The question was at which thickness of a hydrogen-capped film with (10-10) faces the ionisation energy of SiGe (wurtzite) would be 4.03 eV, with a tolerance of 0.01 eV. It was answered by runs with PBE in CP2K. The runs were restricted to the following settings: 6.8, 10.1, 13.5 and 16.9 Å.

Starting at 10.1 Å, the calculation returned 4.16 eV. Because the value was too high and the direction of change was not yet known, 16.9 Å was tried next, with a result of 4.03 eV. The result lay within the tolerance around the target of 4.03 eV, so no further run was made.